# Adjusting biaxial strain in the (111) plane to reach a target band gap in MgO (rock salt)

For MgO (rock salt), the question is which biaxial strain in the (111) plane gives a band gap of 5.812 eV, with a tolerance of 0.050 eV. The runs use HSE06@PBE in GPAW 26.7.0. Before these calculations, the structures were relaxed with a different method, PBEsol. Calculations are available only at -1.5, 0, +1.5 and +3 %.

At 0 %, the first calculation gives 6.516 eV. As the value exceeds the target and the direction is not yet known, the next run is at +3 %. It gives 5.816 eV. The target is reached within the tolerance, and the search finishes here.